Search for the share of Bi replaced by Sb that brings the volume per atom of NiBi (NiAs type) to 18.936 Å³, within 0.100 Å³, using PBE calculations in SIESTA 5.4.2. Only 0, 16.7, 50, 83.3 and 100 % can be run, and nothing else is available.

At 0 % the result is 20.019 Å³. An end setting was used first and its value is too high. Only one side is left to search, and 50 % comes next, with 18.934 Å³.

That meets the target of 18.936 Å³ within tolerance. No further runs needed. By interpolation between the runs, the setting for exactly 18.936 Å³ is about 49.9 %.